We screened 11 crystals that contain zinc for a formation energy of -2.060 eV/atom, within 0.060 eV/atom, by calculating one candidate at a time with MACE-MPA-0 in MACE 0.3.16.

Values of the volume per atom from earlier calculations were available for all candidates and are given below.

| candidate | structure | volume per atom (Å³) |
|---|---|---|
| ZnCuSi2O6 | R3 | 9.34 |
| CaZnCdS3 | P3m1 | 25.93 |
| MnZn2Cu | P4/mmm | 13.23 |
| ZrZnSeO2 | P4/mmm | 18.66 |
| Zn2Cd2HgTe5 | Cm | 33.86 |
| Mg3Zn2O5 | R-3m | 9.86 |
| MgZn4CdO6 | R3 | 13.03 |
| Mg2ZnHgS4 | Cm | 21.61 |
| ZnCuGe2O6 | R3 | 9.96 |
| CaZn2As2 | P-3m1 | 21.59 |
| Zn4Te2SeS | P3m1 | 25.84 |

The selection relied on a trend observed earlier for crystals that contain zinc: where the volume per atom was larger, the formation energy was mostly higher as well. The search started with CaZn2As2 and obtained -0.661 eV/atom. The value lay above the target, and the search moved to a smaller volume per atom. The candidate ZnCuSi2O6, with a volume per atom of 9.34 Å³, gave -2.047 eV/atom. This crystal was therefore identified as the one sought, and the search ended after two runs.